We searched 8 films with (010) faces for an ionisation energy of 8.115 eV within 0.100 eV, calculating one candidate at a time with r2SCAN in VASP. Below are the band gaps of the candidates, as found in earlier calculations.

\begin{tabular}{lrrr}
\hline
candidate & crystal structure & film & band gap (eV) \\
\hline
GaIn2AsP2(010) & Imm2 & 12.3 Å & 1.266 \\
GeSe2O6(010) & P2\_1/c & 7.0 Å & 3.790 \\
Ba3P4(010) & Fdd2 & 18.3 Å & 0.619 \\
Al2GaBi3(010) & Imm2 & 20.2 Å & 0.238 \\
Al3InN4(010) & Cm & 6.4 Å & 2.147 \\
Al4GaSb4As(010) & Cm & 6.5 Å & 0.363 \\
CaCl2(010) & Pnnm & 9.6 Å & 5.938 \\
ScAlIn2N4(010) & Cm & 3.4 Å & 2.056 \\
\hline
\end{tabular}

Earlier results show that, for films with (010) faces, the ionisation energy is mostly higher when the band gap is larger. This guides which candidate comes next.

The first candidate is Ba3P4(010), with an ionisation energy of 2.871 eV. Since the value is too low, we pick CaCl2(010) with its larger band gap (5.938 eV) and obtain 8.121 eV. That is within tolerance. This crystal is the one looked for, and the search ends.